Dependence of the density of ZrC (rock salt) on the share of Zr replaced by Hf

At what share of Zr replaced by Hf does the density of ZrC (rock salt) come to 9.55 g/cm³, within 0.30 g/cm³? To find out, calculations were run with PBE in GPAW. Calculations are available only at the settings 0, 25, 50, 75 and 100 %.

At 0 %, the first calculation yields 6.60 g/cm³. The result of the first run, made at an end of the range, is too low. Only settings on one side are left, and 25 % comes next, giving 8.05 g/cm³. A linear estimate from the last two results places the target near 51 %. The closest setting that can be used is 50 %, and it yields 9.52 g/cm³. This is close enough to the target of 9.55 g/cm³, and the search stops.